We looked for a crystal among 10 crystals that contain lutetium whose density is 7.443 g/cm³, with a tolerance of 0.200 g/cm³. Each candidate was calculated in turn with RPBE in SIESTA 5.4.2.

The table below lists the mean atomic mass of each candidate, which we already know.

```
candidate,mean atomic mass (u)
Lu2HfSiO7 (Cm),60.77
LuNi2B2C (I4/mmm),54.33
LuClO (P4/nmm),75.47
LaLuCl2O2 (Imma),69.46
Lu2ScTl9 (P-3m1),186.19
Lu2Mg9Sc (P-3m1),51.14
NaLuO2 (I4_1/amd),57.49
Lu2ScGa9 (P-3m1),85.20
LuN (rock salt),94.49
Lu2ScZn9 (P-3m1),81.94
```

Earlier results for crystals that contain lutetium show that those with a higher mean atomic mass mostly have a higher density. We used this to guide which candidate to try.

For NaLuO2, our first candidate, we get a density of 6.975 g/cm³. This is lower than we want, so we went to LaLuCl2O2, whose mean atomic mass of 69.46 u is higher. We get 5.960 g/cm³. This goes against the rule of thumb: LaLuCl2O2 takes us further from the target. Clearly the mean atomic mass does not decide everything, so we continued. Since the value is too low, a crystal with a higher mean atomic mass is chosen next. This is LuN, with 94.49 u, and it gives 11.280 g/cm³. A straight line through the last two results puts the target at a mean atomic mass of about 76.44 u. Of the candidates left, LuClO comes nearest (75.47 u), and it gives 6.167 g/cm³. The linear estimate from the last two results is a mean atomic mass of about 80.22 u. We chose Lu2ScZn9, the nearest of those left at 81.94 u, and got 7.459 g/cm³. This matches 7.443 g/cm³ within the tolerance, so the search is over.